The objective is to find, among 11 crystals of four elements, a crystal whose effective electron mass is 0.14 mₑ within 0.03 mₑ. Each candidate is calculated separately with r2SCAN in VASP.

Earlier calculations provide the band gap for each candidate. These values are given in the following table.

\begin{tabular}{lrr}
\hline
candidate & structure & band gap (eV) \\
\hline
BaLaAlO4 & I4mm & 3.160 \\
KYSn2O6 & Amm2 & 2.245 \\
AlIn5As5P & Pmm2 & 0.465 \\
Ba3Si6N2O12 & P-3 & 5.330 \\
Ga4SbAsP2 & Cm & 0.455 \\
CuCSN & P6\_3mc & 2.166 \\
NaHf2BiO6 & P4mm & 3.313 \\
Mg3ZnSn2O8 & R-3m & 1.885 \\
Cs2NaBiBr6 & Fm-3m & 3.493 \\
LaYH2O4 & Pm & 4.428 \\
HfSiGe2O8 & Pm & 2.530 \\
\hline
\end{tabular}

Previous results for crystals of four elements suggest that a larger band gap is mostly accompanied by a larger effective electron mass. The next candidate is chosen on this basis. The search begins with Ba3Si6N2O12. Its effective electron mass is calculated as 0.51 mₑ. Since the result exceeds the target, the next candidate should have a smaller band gap. This is Cs2NaBiBr6 (3.493 eV), which gives 0.46 mₑ. To lower the result, the next crystal has a smaller band gap: Mg3ZnSn2O8, at 1.885 eV. Its calculation gives 0.28 mₑ. From a straight line through the previous two results, the target should lie at a band gap of about 0.634 eV. The nearest remaining crystal, AlIn5As5P at 0.465 eV, gives 0.04 mₑ. Outcome: the target of 0.14 mₑ was not reached. Taken together with the guiding rule, the results so far place the wanted band gap between 0.465 eV and 1.885 eV. No candidate not yet tried has a value in that interval, and the search has accordingly been stopped. The closest value obtained was 0.04 mₑ, for AlIn5As5P.